### Selecting from crystals of two elements by maximum atomic spin moment

The task: find one of 12 crystals of two elements whose maximum atomic spin moment is 3.361 μB, within 0.100 μB. We calculate candidates one by one with LDA in FLEUR MaX-R8.1. Before these calculations we relax all structures with PBE.

Earlier work gives us the density of states near the Fermi level for all candidates. The table collects them.

\begin{tabular}{lrr}
\hline
candidate & structure & DOS within 0.2 eV of the Fermi level (states/eV per atom) \\
\hline
Ni3Pd & R-3m & 1.79 \\
ScNi5 & P6/mmm & 1.31 \\
GaRu3 & P6\_3/mmc & 1.49 \\
Ni7Pd & Pmmm & 1.78 \\
MnPd & R-3m & 0.81 \\
MnRh & CsCl type & 0.84 \\
Ce2Sb & I4/mmm & 4.10 \\
MnBi & NiAs type & 0.57 \\
FeCo2 & CdI2 type & 1.26 \\
Ni3Pt & Cu3Au type & 1.76 \\
Co2Pd & C2/m & 1.11 \\
CoO & rock salt & 2.10 \\
\hline
\end{tabular}

Among crystals of two elements, a higher density of states near the Fermi level mostly goes with a smaller maximum atomic spin moment, as earlier results show. This guides our next pick.

The first candidate is Ce2Sb. Its maximum atomic spin moment comes out as 0.852 μB. This is too low. So we pick a crystal with a lower density of states near the Fermi level: CoO, with 2.10 states/eV per atom. It gives 2.355 μB. A straight line through the last two results puts the target at a density of states near the Fermi level of about 0.76 states/eV per atom. MnPd comes nearest among those left, with 0.81 states/eV per atom. It gives 3.708 μB. Fit a straight line to the last two results. The target sits at a density of states near the Fermi level of about 1.14 states/eV per atom. Co2Pd, with 1.11 states/eV per atom, is the best match left and yields 1.796 μB. The linear estimate gives a density of states near the Fermi level of about 0.86 states/eV per atom. Of the crystals left, MnRh lies nearest, at 0.84 states/eV per atom. We get 3.354 μB. This is the crystal we are looking for, so the search ends.